Finding the biaxial strain in the (0001) plane that gives ScGaIn2O6 (R3) a target mean nearest-neighbour distance

The question addressed here is what biaxial strain in the (0001) plane gives ScGaIn2O6 (R3) a mean nearest-neighbour distance of 2.0744 Å, to within 0.0030 Å. Each step is a calculation with PBE, carried out in VASP. The available settings are limited to -3, -1.5, 0, +1.5 and +3 %.

A first calculation at 0 % returns 2.0484 Å.
The value so far is too low. Since stretching a crystal usually moves its atoms apart, the next run used +3 %, which gave 2.0817 Å.
With 0 % and +3 % on either side of the target, +1.5 % is chosen in between, yielding 2.0646 Å.
The settings +1.5 % and +3 % are adjacent, and their results bracket 2.0744 Å. Neither is close enough, so no setting is accepted. The nearest result is 2.0817 Å, from +3 %, and a straight line between the two points crosses the target at about +2.4 %.

Each run mentioned above appears in the table that follows, listed in the order in which it was carried out.

| strain (%) | mean nearest-neighbour distance (Å) |
|---|---|
| 0 | 2.0484 |
| 3 | 2.0817 |
| 1.5 | 2.0646 |